**Locating, among point defects in crystals that contain gallium, a crystal of given substitution energy**

Which of 11 point defects in crystals that contain gallium reaches a substitution energy of -1.547 eV, within 0.080 eV? To answer this, I computed the substitution energy of one candidate at a time with PET-MAD-S 1.6 in UPET 0.3.1. The change in volume per atom of every candidate is known from earlier calculations and is given in the following table.

```json
[
  {"candidate": "Al2Ga3As5", "crystal structure": "R3m", "defect": "Sb-doped, cell of 40 atoms", "change in volume (%)": 1.25},
  {"candidate": "GaInTe2", "crystal structure": "R-3m", "defect": "Ge-doped, cell of 28 atoms", "change in volume (%)": 0.36},
  {"candidate": "GaSb", "crystal structure": "zinc blende", "defect": "Ge-doped, cell of 32 atoms", "change in volume (%)": -1.55},
  {"candidate": "GaAlN2", "crystal structure": "Pmn2_1", "defect": "Si-doped, cell of 32 atoms", "change in volume (%)": -1.42},
  {"candidate": "GaPt6Sn", "crystal structure": "P4/mmm", "defect": "In-doped, cell of 32 atoms", "change in volume (%)": -0.01},
  {"candidate": "GaTe", "crystal structure": "rock salt", "defect": "Zn-doped, cell of 54 atoms", "change in volume (%)": -0.29},
  {"candidate": "Ga2InSb2As", "crystal structure": "P3m1", "defect": "Pb-doped, cell of 24 atoms", "change in volume (%)": 3.21},
  {"candidate": "Ga4PN3", "crystal structure": "P-43m", "defect": "S-doped, cell of 32 atoms", "change in volume (%)": -0.33},
  {"candidate": "AlGa2AsN2", "crystal structure": "P3m1", "defect": "Mg-doped, cell of 24 atoms", "change in volume (%)": 1.12},
  {"candidate": "ThGa2", "crystal structure": "P6/mmm", "defect": "Pb-doped, −0.75% biaxial strain in the (0001) plane, cell of 24 atoms", "change in volume (%)": 1.42},
  {"candidate": "Al2GaN3", "crystal structure": "P6_3mc", "defect": "Ge-doped, cell of 48 atoms", "change in volume (%)": -0.20}
]
```

I chose candidates using a trend seen in earlier results for point defects in crystals that contain gallium: those with a larger change in volume per atom mostly also have a higher substitution energy.

The first candidate was Pb-doped Ga2InSb2As, for which I obtained a substitution energy of 0.824 eV. This is too high, so I turned to a crystal with a smaller change in volume per atom: S-doped Ga4PN3, whose change in volume per atom is -0.33 %. It gave -1.092 eV. A linear estimate from the last two results places the target near a change in volume per atom of -1.17 %. The nearest remaining candidate is Si-doped GaAlN2, with -1.42 %, which gave -1.581 eV. The crystal thus meets the criterion, and the search was complete after three runs.